We search 11 crystals that contain tellurium for one with a formation energy of −0.60 eV/atom, within 0.02 eV/atom, computing candidates one by one with revPBE+D3 in SIESTA 5.4.2.

For guidance, the known mean atomic mass of every candidate is listed here.

| candidate | structure | mean atomic mass (u) |
|---|---|---|
| MgHg2Te2Se | P3m1 | 127 |
| BiSb3Te6 | R3m | 134 |
| Cd3HgTe3S | Ima2 | 119 |
| ZnBe2CdTe2Se2 | Cm | 76 |
| MgZn2Te2Se | P3m1 | 82 |
| MgCd2Te2Se | P3m1 | 97 |
| ZnBe2CdTe3Se | Cm | 82 |
| ZnBe2CdTe4 | Cm | 88 |
| Zn3TeSeS | P3m1 | 72 |
| BiSbTe2S | R3m | 124 |
| Zn6Te2SeS3 | P31m | 69 |

The choice is guided by earlier results for crystals that contain tellurium: where the mean atomic mass is higher, the formation energy is mostly higher as well. Starting from Cd3HgTe3S, the calculated formation energy is −0.34 eV/atom. With the result too high, we turn to ZnBe2CdTe3Se, which has a lower mean atomic mass (82 u). Result: −0.32 eV/atom. This run on ZnBe2CdTe3Se went the wrong way, showing that mean atomic mass is not the only factor. We continue the search. With the result too high, we turn to Zn6Te2SeS3, which has a lower mean atomic mass (69 u). Result: −0.66 eV/atom. A straight line through the last two results puts the target at a mean atomic mass of about 71 u. Of the candidates left, Zn3TeSeS comes nearest with 72 u, and it gives −0.60 eV/atom. With this result, the crystal that was looked for is found after four runs.